The task is to find the biaxial strain in the (110) plane that brings the band gap of Si3N4 (I-43d) to 5.400 eV within 0.030 eV. I use HSE06@PBE in GPAW 26.7.0 for each run. Before these calculations, I relaxed the crystal structures with PBEsol. Runs are only possible at -4.5, -3, -1.5 and 0 %.

At 0 % I obtain 5.556 eV. Starting from the extreme setting gave a value that is too high, so I move inward to -3 %. The result is 5.305 eV. From the last two points, a straight line gives roughly -1.9 %. The closest setting I can use is -1.5 %, and it gives 5.455 eV. The target of 5.400 eV lies between the results for -3 % and -1.5 %, which are neighbouring settings, but neither result is within the tolerance. The closest is -1.5 %, with 5.455 eV. A straight line between the two results reaches the target at about -2.0 %.